Calculations with LDA, performed in VASP, are used to determine the share of La replaced by Lu at which the formation energy of La3YO6 (Pm) equals -3.996 eV/atom to within 0.020 eV/atom. Within this study, a crystal can be evaluated at 0, 33.3, 66.7 and 100 % only.

A first calculation is made at 66.7 % and returns -3.955 eV/atom. As the result exceeds the target and its dependence on the setting is not yet known, a second point is taken at 100 %, which gives -4.060 eV/atom. The settings 66.7 % and 100 % are neighbours, and the target of -3.996 eV/atom lies between their results, but neither result is within the tolerance. The closer of the two is 66.7 %, with -3.955 eV/atom. A linear interpolation between them reaches the target at about 80 %.